## Finding the pressure that gives ZrAg (P4/nmm) the product of resistivity and mean free path we want

Suppose we want the product of resistivity and mean free path of ZrAg (P4/nmm) to be 12.003 ×10⁻¹⁶ Ω m², give or take 0.050 ×10⁻¹⁶ Ω m². What pressure is needed? Calculations with PBEsol, using VASP, will tell us. We are limited to a fixed set of settings here, namely 0, 3, 6, 9 and 12 GPa, so no other values can be chosen.

Starting at 0 GPa, we obtain 12.745 ×10⁻¹⁶ Ω m². Our first run sat at one end of the range of settings, and the value it gave was too high. The only way forward is towards the other end, so we try 6 GPa next and obtain 12.220 ×10⁻¹⁶ Ω m². If we draw a straight line through the last two results, it meets the target at roughly 8.5 GPa. We therefore run at 9 GPa, the closest available setting, and get 11.988 ×10⁻¹⁶ Ω m². This is within the tolerance, so the search ends here.

For reference, here are all of the runs from this example, in the order we made them.

```
pressure (GPa)  resistivity × mean free path (×10⁻¹⁶ Ω m²)
0                                                   12.745
6                                                   12.220
9                                                   11.988
```